Selection by minimum direct gap from crystals of two elements

I ask which of 12 crystals of two elements has a minimum direct gap of 1.271 eV, within 0.200 eV, and calculate the minimum direct gap for one candidate at a time with MS2 in GPAW. Before these calculations I relaxed the crystal structures with a different method, r2SCAN. The mean atomic mass of each candidate is already known and is listed below.

```
candidate     structure  mean atomic mass (u)
SiSn               P3m1                  73.4
Ge3P4             P-43m                  48.8
SiO2             P3_221                  20.0
SiGe5             I-4m2                  65.2
Al2Ru              Fddd                  51.7
Li2O       antifluorite                  10.0
InF3              Fm-3m                  43.0
GeTe          rock salt                 100.1
SiGe3            P6_3mc                  61.5
Nb2O5              C2/m                  38.0
Si7Ge              P3m1                  33.7
AlN            P4_2/mnm                  20.5
```

I choose candidates with the help of earlier results for crystals of two elements: in these, the mean atomic mass and the minimum direct gap mostly move in opposite directions, so a higher mean atomic mass points to a smaller minimum direct gap.

I start with SiO2 and obtain 6.662 eV. To bring the value down I take SiSn, whose mean atomic mass of 73.4 u is higher. It yields 0.552 eV. Drawing a straight line through the two latest results, I expect the target at a mean atomic mass of roughly 67.1 u. Among those left, SiGe5, at 65.2 u, is nearest, and I obtain 0.820 eV. From the last two results, a straight line points to a mean atomic mass of about 51.4 u. I take Al2Ru, whose mean atomic mass of 51.7 u is the closest remaining, and get 1.244 eV. This is the crystal I was looking for.